Finding the pressure at which SrO (rock salt) reaches a given lattice parameter a

The task is to determine at which pressure the lattice parameter a of SrO (rock salt) comes to 5.1475 Å within 0.0100 Å. Each run is a rigid-ion Morse calculation in LAMMPS. In this exercise the calculations can be carried out only at the settings 0, 3, 6, 9 and 12 GPa, so the answer must be chosen from among these values.

We begin at 9 GPa and obtain 4.9877 Å. At this stage the value is too low. It is known that pressure usually shortens the lattice parameters, and so the setting 6 GPa should bring the value closer to the target. The run gives 5.0324 Å. From a linear estimate through the last two runs, the target should lie near -1.7 GPa. The closest setting on offer is 0 GPa, which gives 5.1453 Å. That is close enough to 5.1475 Å to meet the tolerance, and the search is therefore finished.